The question addressed here was at which strain along [1-100] under uniaxial stress the volume per atom of Sn2Se3S (P-3m1) would equal 25.015 Å³ to within 0.020 Å³. It was answered with MACE-MPA-0+D3(BJ) calculations in MACE. The grid of settings comprised -2, -1, 0, +1 and +2 % only.

The search began at -1 %, where the value was 24.769 Å³. Because stretching a crystal usually gives it more volume, and the result up to that point was too low, 0 % was chosen next. It gave 24.892 Å³. A linear estimate from the last two runs placed the target near +1.0 %, so the next run was made at +1 %, the closest available setting. It gave 25.006 Å³. This lay close enough to the target of 25.015 Å³, and the search stopped after three runs.